Picking one of the crystals of space group Cmmm by its mean nearest-neighbour distance

The task is to find, among 10 crystals of space group Cmmm, a crystal with a mean nearest-neighbour distance of 2.2099 Å give or take 0.0300 Å. We work through the candidates one by one, using LDA in GPAW.

The mean atomic mass of the candidates is already available and is listed here.

| candidate | mean atomic mass (u) |
|---|---|
| Hf2TiWO8 | 60 |
| TiGeO4 | 31 |
| WMo3 | 118 |
| LiAg3 | 83 |
| SrCaRu4P4 | 66 |
| VCoS4 | 40 |
| VMoGe4 | 73 |
| Ti4Si3Ge | 44 |
| RuW | 142 |
| MgZnO2 | 30 |

For crystals of space group Cmmm, earlier results point to a simple trend: the mean atomic mass and the mean nearest-neighbour distance tend to rise together, so a higher mean atomic mass mostly means a larger mean nearest-neighbour distance. That trend guides our choice. Our first calculation is for SrCaRu4P4, with a result of 2.4731 Å. We are too high, which points to a crystal with a lower mean atomic mass. With 40 u, VCoS4 fits, and it gives 2.2034 Å. This crystal matches the target of 2.2099 Å, so the search ends after two runs.